### Biaxial strain in the (0001) plane and the mean nearest-neighbour distance of SnS2 (CdI2 type)

The task is to locate the biaxial strain in the (0001) plane for which the mean nearest-neighbour distance of SnS2 (CdI2 type) equals 2.569 Å, with a tolerance of 0.002 Å. All runs use PBE+D3(BJ) in Quantum ESPRESSO 7.5. Runs can be carried out at -3, -2, -1 and 0 %, and at no other settings.

The search begins at 0 %, where the result is 2.583 Å. It is known that stretching a crystal usually moves its atoms apart. With the current value too high, the search therefore continues at −2 %, where the result is 2.563 Å. A straight line through the last two runs reaches the target at about −1.4 %. The nearest available setting is −1 %, which gives 2.573 Å. The target 2.569 Å falls between the results for −2 % and −1 %, which are adjacent settings. Both miss the tolerance. Closest: −1 %, at 2.573 Å. A straight line between the two results crosses the target near −1.4 %.